Calculations with PET-OMat-S, carried out in UPET, are used to find the biaxial strain in the (001) plane at which HfTi3N4 (C2/m) has a volume per atom of 10.578 Å³, to within 0.030 Å³. At settings other than 0, +1.5, +3 and +4.5 %, no runs could be done.

The search begins at +4.5 %, where the result is 10.818 Å³. The current result is too high, and stretching a crystal usually gives it more volume. This fixes the side on which the next setting is chosen. At +1.5 % the calculation gives 10.393 Å³. A linear estimate from the last two results places the target near +2.8 %. The run is made at +3 %, the closest available setting, and yields 10.598 Å³. Since this value satisfies the tolerance, the search terminates after three runs.